Which of these 9 films with (11-20) faces that contain phosphorus has an electron affinity of 3.833 eV? We accept anything within 0.020 eV and check candidates one by one with PBE+D3(BJ) calculations in VASP. One thing to keep in mind is that the structures were relaxed with PBEsol before these calculations were done. From earlier calculations, we already know the band gap of each candidate:

| candidate | crystal structure | film | band gap (eV) |
|---|---|---|---|
| GaP(11-20) | wurtzite | 5.7 Å | 1.09 |
| Ga2In3As2P3(11-20) | R3m | 8.2 Å | 1.20 |
| AlInAsP(11-20) | P3m1 | 8.1 Å | 1.48 |
| K2Be2AsP(11-20) | P-6m2 | 7.6 Å | 1.56 |
| Al3AsP2(11-20) | P3m1 | 3.9 Å | 2.12 |
| Ga5As3P2(11-20) | R3m | 7.9 Å | 1.05 |
| Cd2PCl(11-20) | P3m1 | 6.5 Å | 1.21 |
| Al2SbP(11-20) | P3m1 | 8.2 Å | 1.27 |
| Ga2PN(11-20) | R3m | 7.0 Å | 1.04 |

Earlier results give a useful rule for films with (11-20) faces that contain phosphorus: where the band gap is larger, the electron affinity is mostly smaller. We let this guide the choice.

Starting with K2Be2AsP(11-20), the electron affinity is 2.154 eV. As the result falls short of the target, Ga2PN(11-20), with a smaller band gap of 1.04 eV, is calculated next and gives 4.237 eV. A straight line through the last two results puts the target at a band gap of about 1.14 eV. Of the crystals left, GaP(11-20) comes closest with 1.09 eV, and it gives 4.561 eV. GaP(11-20) doesn't follow the rule of thumb, since its result lies further from the target. So there is more to it than the band gap. Since that's too high, we look for a larger band gap. For AlInAsP(11-20) the band gap is 1.48 eV, and the result is 3.828 eV. So this crystal is the one we wanted, and we are done.